### Finding the share of Se replaced by Te that gives PbSe (rock salt) a chosen mean nearest-neighbour distance

The goal here is to find the share of Se replaced by Te at which PbSe (rock salt) has a mean nearest-neighbour distance of 3.086 Å, within 0.008 Å. We answer this with PBEsol, using GPAW. Calculations are available at 0, 25, 50, 75 and 100 % and at no other settings.

The search begins with a run at 50 %, which gives 3.133 Å. That is too high. To find out which way to move, a second run at 100 % is needed. It gives 3.214 Å.

If we draw a straight line through the last two results, it meets the target at roughly 21 %. We use the closest setting, 25 %, and obtain 3.091 Å. Since this is close enough to 3.086 Å, the search is complete.

The following table shows each of the runs described above, in chronological order.

<table>
<tr><th>share replaced (%)</th><th>mean nearest-neighbour distance (Å)</th></tr>
<tr><td>50</td><td>3.133</td></tr>
<tr><td>100</td><td>3.214</td></tr>
<tr><td>25</td><td>3.091</td></tr>
</table>